Finding which of the 12 crystals of four elements has a formation energy of -1.353 eV/atom, within 0.100 eV/atom, meant calculating the candidates one after the other, which I did with PBE in Quantum ESPRESSO. The mean atomic mass, which did not need calculating, is given for each candidate in the table below.

```
candidate    structure  mean atomic mass (u)
TaNbCN            Pmm2                    75
Ti2Ta2CN            Pm                    81
ZnCd2Te2S           Cm                    96
ZnCdSnO4        Pmc2_1                    51
LiGaTeO           P3m1                    55
Sn3Pb4Se2S5        R3m                   107
AlGa3PN3          P3m1                    39
Sr2TiNbO6         I4/m                    41
Lu2AlGaO6         C2/m                    54
Ge3SnSe3S          R3m                    76
YAlInN3           P2_1                    45
Mn2CoSnO6           R3                    38
```

Earlier results for crystals of four elements show that those with a higher mean atomic mass mostly have a higher formation energy, and I used this to guide the choice.

1. To begin with I took ZnCd2Te2S, which gave -0.512 eV/atom.
2. Since the result was above the target, I moved to TaNbCN, with a lower mean atomic mass of 75 u, and got -0.725 eV/atom.
3. To bring the value down, the next candidate needed a lower mean atomic mass, so I took LiGaTeO (55 u), which gave -0.780 eV/atom.
4. That is too high, so next I took a crystal with a lower mean atomic mass: Sr2TiNbO6, whose mean atomic mass is 41 u. It gave -3.017 eV/atom.
5. On a straight line through the previous two points the target falls at a mean atomic mass of about 51 u. Taking the nearest candidate left, ZnCdSnO4 (51 u), gave -1.340 eV/atom.

That matches -1.353 eV/atom, so this crystal is the one the search was after.